**Finding a target band gap among crystals that contain aluminium**

It is to be determined which of 8 crystals that contain aluminium reaches a band gap of 5.803 eV, with a tolerance of 0.100 eV. The calculations are run one candidate at a time in SIESTA, with PBE. The calculations were done on structures that had previously been relaxed with PBEsol. The table below gives the known mean atomic mass of every candidate.

```
candidate   structure  mean atomic mass (u)
Al2Mo          P4/mmm                 49.97
AlBO3            R-3c                 17.16
Y2AlGaPd8        Cmmm                 93.82
Y2Sc3AlN6          Cm                 35.31
YSc2AlN4       I4/mmm                 32.73
AlGa6SbAs6         Cm                 72.62
Al3InN4         P-43m                 31.47
NbAl2Co        P4/mmm                 51.45
```

Previous calculations on crystals that contain aluminium mostly show a smaller band gap for those with a higher mean atomic mass. The search was guided accordingly.

First, YSc2AlN4 is tried, giving 0.332 eV. Too low a value is found, so the search moves to a lower mean atomic mass. For AlBO3, with 17.16 u, 5.867 eV is obtained. This crystal matches the target of 5.803 eV within the tolerance and is taken as the result of the search.